The task is to find the biaxial strain in the (11-20) plane at which the density of NaTiBrN (R3m) reaches 4.11 g/cm³, within 0.01 g/cm³. We answer this with CHGNet 0.3.0 calculations in the chgnet package. Runs are limited to -1, 0, +1 and +2 %, and no other setting can be chosen.

Our first setting is 0 %. The result is 4.16 g/cm³.

So far the result is too high, and stretching a crystal usually lowers its density. The search therefore moves to +2 %, on the side that corrects this, and obtains 4.06 g/cm³.

From a straight line through the last two points, the target should lie near +1.0 %. The nearest setting we can use is +1 %, and it gives 4.11 g/cm³.

This meets the target: at +1 % the value is 4.11 g/cm³. The search took three runs.